Which of 11 crystals of four elements has a band gap of 2.4 eV, within 0.1 eV? The band gap is calculated with PBE0@PBE in GPAW, one candidate at a time. The structures used here are those relaxed with rev-vdW-DF2.

The mean atomic mass of each candidate is already known:

```
candidate   structure  mean atomic mass (u)
HfSnSeS3         P3m1                  78.7
W3MoSe3S5          Pm                  87.1
Mo4Te2SeS5         Cm                  73.2
W3MoSe7S         P3m1                 102.7
AlInAsCl          R3m                  63.0
WMoTe3Se           Pm                 123.6
Sn4TeSeS2          Pm                  93.2
AlBCO            P3m1                  16.5
HgWSeO6       P-42_1m                  62.2
CaSnI2F2         P4mm                  75.1
Ge8Te2Se5S         Pm                  78.9
```

Among crystals of four elements, those with a higher mean atomic mass have mostly had a smaller band gap in earlier results, and the choice of candidates follows this.

The first candidate is W3MoSe3S5, with a band gap of 2.1 eV.

Too low. Next is Ge8Te2Se5S, whose mean atomic mass is lower at 78.9 u, giving 1.3 eV.

Contrary to the rule of thumb, the value for Ge8Te2Se5S departs from the target. Other factors than mean atomic mass matter, and the search goes on. Since the value is too low, the search moves to a lower mean atomic mass: HgWSeO6 (62.2 u), giving 4.5 eV.

A straight line through the last two results puts the target at a mean atomic mass of about 73.2 u. Of those left, Mo4Te2SeS5 comes nearest (73.2 u) and gives 1.8 eV.

The result is too low, so AlInAsCl follows, with a lower mean atomic mass of 63.0 u. It yields 2.4 eV.

The value falls inside the tolerance, so the search stops with this crystal.